# Finding the strain along [001] under uniaxial stress at which Ta2O5 (Cmmm) reaches a given band gap

At which strain along [001] under uniaxial stress does the band gap of Ta2O5 (Cmmm) come to 2.152 eV, to within 0.010 eV? We answer this question with PBE calculations in Quantum ESPRESSO. The search is restricted to the settings at which runs can be performed, namely 0, +1.5, +3 and +4.5 %.

At +4.5 %, the initial run gives 2.007 eV.

The first run was placed at one end of the range of settings, and its result came out too low. Only settings on one side are left to try, so the search moves to +1.5 %, which gives 2.145 eV. This value is close enough to 2.152 eV, and the search is complete after two runs.